**Searching crystals that contain calcium for a wanted maximum zone-centre phonon frequency without LO shift**

The goal is to find, among 12 crystals that contain calcium, one with a maximum zone-centre phonon frequency without LO shift of 327.77 cm⁻¹ to within 20.00 cm⁻¹. We compute the maximum zone-centre phonon frequency without LO shift candidate by candidate, using MACE-MPA-0 in MACE. The table below lists the volume per atom of each candidate, known from earlier calculations.

```
candidate           volume per atom (Å³)
CaMnS3 (P6_3mc)                   20.146
BaCaYBiO6 (F-43m)                 16.077
Ca2TiNbO6 (P4/mmm)                12.531
Ca3GeO (Pm-3m)                    21.862
CaGe2PbO6 (P4/mmm)                11.424
SrCaSb (I4/mmm)                   34.785
SrCa2Ni3O6 (Cmmm)                 12.636
CaLaMg4 (F-43m)                   28.539
CaMgNb2P4 (P4/mmm)                18.255
Ca3TiO5 (I4/mcm)                  13.654
SrCaMoO4 (I4mm)                   14.215
Ca4Mg7Zn (Amm2)                   27.288
```

So for crystals that contain calcium, earlier results say the volume per atom and the maximum zone-centre phonon frequency without LO shift mostly move in opposite directions. A larger volume per atom tends to mean a lower maximum zone-centre phonon frequency without LO shift, and we pick on that basis.

Starting with CaGe2PbO6, we get a maximum zone-centre phonon frequency without LO shift of 688.10 cm⁻¹. That is too high, so a crystal with a larger volume per atom comes next: Ca3GeO, with a volume per atom of 21.862 Å³. It gives 316.94 cm⁻¹. So the search is over, since this crystal is the one being looked for.